The question here is at which number of layers the ionisation energy of SnS2 (CdI2 type) reaches 6.59 eV, within 0.01 eV. We answer it with LDA calculations in GPAW. These calculations start from structures that had already been relaxed with PBE+D3(BJ). Only a fixed set of settings is available for runs, namely 1, 2, 3 and 5 layers.

The first run, at 3 layers, gives 6.68 eV. The value is too high, but one run does not show the direction. We try 2 layers next and get 6.77 eV. Wrong direction. We go to the other side instead, at 5 layers, and get 6.59 eV. This falls inside the tolerance, so the search is finished.